The aim is the biaxial strain in its plane at which Si3H (single layer) has a minimum direct gap of 2.046 eV (tolerance 0.030 eV). Runs were done with HSE06 in Quantum ESPRESSO. Structures were not relaxed at this level but taken from an LDA relaxation. There are no runs outside -2, -1, 0, +1 and +2 %, so intermediate settings cannot be checked.

At 0 % the result is 2.225 eV. The value is above target. To find the direction, a second run at +1 % gives 2.049 eV. That is within the tolerance of the target, so the search stops here after two runs.